To find an ionisation energy of 8.646 eV within 0.200 eV among 9 single layers, candidates are calculated one at a time with PBE0@PBE in GPAW. The calculations use structures previously relaxed with PBEsol.

Earlier calculations give the following values of band gap for the candidates.

<table>
<tr><th>candidate</th><th>band gap (eV)</th></tr>
<tr><td>LiBrO4</td><td>6.43</td></tr>
<tr><td>InBr3</td><td>4.97</td></tr>
<tr><td>InCl3</td><td>6.19</td></tr>
<tr><td>LiIO4</td><td>5.55</td></tr>
<tr><td>PbSe</td><td>2.38</td></tr>
<tr><td>LiClO4</td><td>8.83</td></tr>
<tr><td>PbO</td><td>4.48</td></tr>
<tr><td>ZrHfSe4</td><td>1.79</td></tr>
<tr><td>BaIF</td><td>6.15</td></tr>
</table>

Previous results for single layers link a larger band gap mostly to a higher ionisation energy, and the choice is based on this.

The search begins with LiBrO4, with an ionisation energy of 10.058 eV. Too high. The next candidate has a smaller band gap: InBr3, at 4.97 eV, gives 8.519 eV. This result is within tolerance of the target, so this is the crystal sought.